**Tuning the in-plane stress of WMoO6 (P4mm) by means of the biaxial strain in the (001) plane**

For WMoO6 (P4mm), we look for the biaxial strain in the (001) plane giving an in-plane stress of 8.79 GPa, accepting results within 0.80 GPa. The calculations use PBEsol in GPAW 26.7.0. The permitted settings are fixed at -2, -1, +1 and +2 %, and no other values can be requested.

At +1 %, the initial run yields 4.17 GPa.

Because more stretching needs more tensile stress and the current value is too low, the workflow selects +2 % as the next setting. It returns 8.33 GPa. The result is close enough to 8.79 GPa, and the search stops here after two runs.